Worked exercise: using PBE in GPAW, determine the thickness of a film with (111) faces for which the minimum direct gap of SrF2 (fluorite) equals 6.428 eV to within 0.006 eV. We are restricted to the settings 6.8, 10.1, 13.5 and 16.9 Å, since runs are possible at these and at no others.

Starting at 6.8 Å, the result is 6.311 eV. With the first run made at a limit of the range and its value too low, settings on only one side are left for consideration. 13.5 Å is selected next. The result is 6.403 eV. We moved in the right direction but fell short, and the next run is therefore at 16.9 Å. It yields 6.428 eV. That result is close enough to the target of 6.428 eV, and the search ends after three runs.